### Searching crystals that contain zirconium for a target density of states near the Fermi level

Which of 10 crystals that contain zirconium has a density of states near the Fermi level of 0.28 states/eV per atom, within 0.02 states/eV per atom? We calculate the density of states near the Fermi level with HISS in the unnamed code, one candidate at a time.

The table lists the mean nearest-neighbour distance of every candidate, taken from earlier calculations.

| candidate | mean nearest-neighbour distance (Å) |
|---|---|
| ZrAlNi2 (Heusler) | 2.63 |
| ZrTiSi (P-62m) | 2.65 |
| ZrTiSi3Ge (C2) | 2.60 |
| MgZr3 (I4/mmm) | 3.14 |
| ZrTi2C3 (Immm) | 2.18 |
| ZrN (rock salt) | 2.28 |
| Zr3Ag (I4/mmm) | 3.04 |
| ZrPt8 (I4/mmm) | 2.78 |
| Zr3Sn (I4/mmm) | 3.07 |
| ZrNb2CN2 (I4/mmm) | 2.18 |

Among crystals that contain zirconium, earlier results show that a larger mean nearest-neighbour distance mostly goes with a higher density of states near the Fermi level. This guides the choice.

The search begins with ZrTiSi, whose density of states near the Fermi level is 0.38 states/eV per atom. The value is too high. Next comes ZrTiSi3Ge, with a smaller mean nearest-neighbour distance of 2.60 Å, and it gives 0.26 states/eV per atom. This crystal is the one the search looks for, and the search ends after two runs.